# Matching an effective hole mass within crystals that contain palladium

Target: an effective hole mass of 1.03 mₑ ± 0.04 mₑ, among 12 crystals that contain palladium. Each effective hole mass is calculated individually with r2SCAN in GPAW.

Known values of band gap from earlier calculations are collected here for all candidates.

```json
[
  {"candidate": "NaAgPdH4 (I-4m2)", "band gap (eV)": 0.4},
  {"candidate": "Cs2PdPt2Se4 (Fmmm)", "band gap (eV)": 1.0},
  {"candidate": "Zr3TiPd4Sn4 (P-43m)", "band gap (eV)": 0.6},
  {"candidate": "Nb2Pd3Se8 (Pbam)", "band gap (eV)": 0.7},
  {"candidate": "ScPdSb (half-Heusler)", "band gap (eV)": 0.3},
  {"candidate": "Na2PdC2 (P-3m1)", "band gap (eV)": 1.0},
  {"candidate": "Ti4PdPt3Sn4 (P-43m)", "band gap (eV)": 0.8},
  {"candidate": "ZrTi3Pd4Sn4 (P-43m)", "band gap (eV)": 0.6},
  {"candidate": "Li2PdH4 (I4/mmm)", "band gap (eV)": 1.7},
  {"candidate": "Li2PdBr4 (P4/mmm)", "band gap (eV)": 0.8},
  {"candidate": "Nb2Pd3S8 (Pbam)", "band gap (eV)": 0.8},
  {"candidate": "BaPdTe (I4_1md)", "band gap (eV)": 0.5}
]
```

Among crystals that contain palladium, a larger band gap has mostly gone with a larger effective hole mass in earlier results. The search uses this to pick candidates.

1. The first candidate is Nb2Pd3S8, with an effective hole mass of 0.78 mₑ.
2. The value falls short. Cs2PdPt2Se4, with a larger band gap of 1.0 eV, is tried next and gives 1.02 mₑ.

With this result, the sought crystal is found and the search is complete.